Co2Ge (Pnma): adjusting biaxial strain in the (010) plane to reach a set volume per atom

This search aimed to find the biaxial strain in the (010) plane that brings the volume per atom of Co2Ge (Pnma) to 11.32 Å³, within 0.03 Å³. All runs used PET-OMat-S in UPET 0.3.1. The possible settings were -2, -1, 0, +1 and +2 %, and runs were restricted to these.

At 0 %, the first calculation gave 11.58 Å³. Because stretching a crystal usually gives it more volume and the last result was too high, the next setting followed directly: -2 %. Its run gave 11.32 Å³. That result met the target of 11.32 Å³, and no further runs were made.